# The lattice parameter b of LiInBi8Te14 (P2/m) as a function of share of Bi replaced by Sb

We searched for the share of Bi replaced by Sb that brought the lattice parameter b of LiInBi8Te14 (P2/m) to 4.3003 Å, to within 0.0040 Å, using MACE-MPA-0+D3(BJ) calculations in MACE 0.3.16. Only a fixed set of settings was available for the simulations: 0, 12.5, 50 and 87.5 %.

The first run, at 0 %, gave 4.3494 Å. The first run had used the setting at one end of the range, and its value came out too high. That left only settings on one side, so the next run used 12.5 %, which gave 4.3374 Å. Fitting a straight line to the last two runs gave an estimate of about 51 %. The closest available setting was 50 %, and it yielded 4.2976 Å. With that, the target of 4.3003 Å was met, and the search stopped.